In this part we want to find which of 11 crystals that contain cadmium has a band gap of 0.61 eV, within 0.03 eV. The band gap is calculated for one candidate at a time with WC in Quantum ESPRESSO 7.5. For the crystal structures we relied on a previous relaxation done with r2SCAN. The table below lists the mean atomic mass of each candidate, which we already know.

| candidate | structure | mean atomic mass (u) |
|---|---|---|
| BaCd2P2 | P-3m1 | 84.8 |
| In2CdGeBi4 | I-42m | 156.3 |
| Cd5HgS6 | P3m1 | 79.6 |
| SrCd2P2 | P-3m1 | 74.9 |
| CdPb2S3 | Immm | 103.8 |
| CdGeP2 | I-42d | 61.7 |
| SrCd2Sb2 | P-3m1 | 111.2 |
| CdHgS2 | Pmc2_1 | 94.3 |
| Cd3Hg3Te5Se | P3m1 | 138.0 |
| Mg2Cd2HgSe5 | C2 | 86.9 |
| Cd4TeS3 | P-43m | 84.2 |

To pick candidates, we used a trend from earlier results for crystals that contain cadmium. There, a higher mean atomic mass mostly comes with a smaller band gap. We started with Cd4TeS3, which gives 0.53 eV. Since this is too low, the next candidate should have a lower mean atomic mass. We chose SrCd2P2 (74.9 u) and got 0.60 eV. The result for SrCd2P2, 0.60 eV, is within the tolerance, so SrCd2P2 is our answer. The search took two runs.